**The biaxial strain in the (001) plane at which Ga2InAs2P (Imm2) reaches a chosen volume per atom**

The aim of this search is to find the biaxial strain in the (001) plane at which the volume per atom of Ga2InAs2P (Imm2) reaches 23.25 Å³, within 0.04 Å³. The question is answered with PBEsol calculations in VASP. Only the settings -3, -2, -1 and 0 % are available for the runs.

The initial run is made at 0 % and gives 23.53 Å³.

So far the value is too high. Since stretching a crystal usually gives it more volume, the next setting should lie on the side that corrects this, and −2 % was chosen. It gave 23.03 Å³.

By a linear estimate from the two most recent runs, the target lies at about −1.1 %. The calculation at the nearest available setting, −1 %, gives 23.28 Å³.

This result lies close enough to the target, so no further runs are needed.